The question is at which biaxial strain in the (111) plane the band gap of SiC (zinc blende) reaches 1.323 eV, within 0.005 eV. Calculations with PBE in Quantum ESPRESSO 7.5 answer it. Calculations are available only at -1.5, -1, -0.5 and 0 %, so the answer must be chosen from these settings.

The search begins at -0.5 % with a value of 1.353 eV. The result lies above the target, but one run cannot tell which way the setting should move. A run at -1.5 % gives 1.285 eV. A straight line through the last two runs reaches the target near -0.94 %. The nearest available setting, -1 %, gives 1.321 eV. The result is within the tolerance, which ends the search after three runs.